The mean nearest-neighbour distance of Ru (hcp) should come to 2.6653 Å, within 0.0020 Å. The question is which biaxial strain in the (10-10) plane achieves this. Runs with r2SCAN in GPAW 26.7.0 are used to find out. The search is limited to 0, +0.75, +1.5 and +2.25 %. Runs cannot be made at any other setting.

A first calculation at 0 % gives 2.6439 Å.
The value so far is too low. It is known that stretching a crystal usually moves its atoms apart. The next setting is therefore +0.75 %. It gives 2.6547 Å.
A straight line through the last two runs reaches the target at about +1.49 %. The nearest available setting is +1.5 %. It gives 2.6656 Å.
The result meets the target of 2.6653 Å within the tolerance. The search stops after three runs.